The aim here is to find, among 12 films that contain zinc, one with a minimum direct gap of 2.866 eV to within 0.080 eV. Each candidate is calculated in turn using LDA in GPAW 26.7.0. For reference, the following table lists the mean nearest-neighbour distance of each candidate, taken from earlier calculations.

| candidate | crystal structure | film | mean nearest-neighbour distance (Å) |
|---|---|---|---|
| Zn2AsBr(11-20) | R3m | 8.1 Å | 2.363 |
| Zn2CdSe3(11-20) | P3m1 | 4.0 Å | 2.370 |
| Zn2Ge2As3P(110) | – | 8 Å, P at the surface | 2.343 |
| ZnS(10-10) | wurtzite | 6.5 Å | 2.214 |
| MgZnF4(100) | Cmmm | 6.5 Å | 1.922 |
| BaZn2As2(010) | Pnma | 4.2 Å | 2.539 |
| MgZnO2(001) | – | 8 Å, Zn at the surface | 2.081 |
| Zn3SeS2(100) | Imm2 | 7.6 Å | 2.261 |
| ZnGeN2(100) | Pna2_1 | 10.8 Å | 1.841 |
| MgZnSe2(11-20) | R3m | 6.1 Å | 2.401 |
| ZnCdPF(11-20) | P-6m2 | 8.1 Å | 2.275 |
| ZnHg4Te5(100) | Imm2 | 6.7 Å | 2.672 |

For films that contain zinc, a larger mean nearest-neighbour distance has mostly gone along with a smaller minimum direct gap in earlier results. That trend guides which candidate to try.

The first candidate is ZnS(10-10), with a minimum direct gap of 2.346 eV. That is too low, so we turn to a crystal with a smaller mean nearest-neighbour distance: MgZnO2(001), whose mean nearest-neighbour distance is 2.081 Å. It gives 2.848 eV. It therefore matches the target of 2.866 eV, and the search is complete.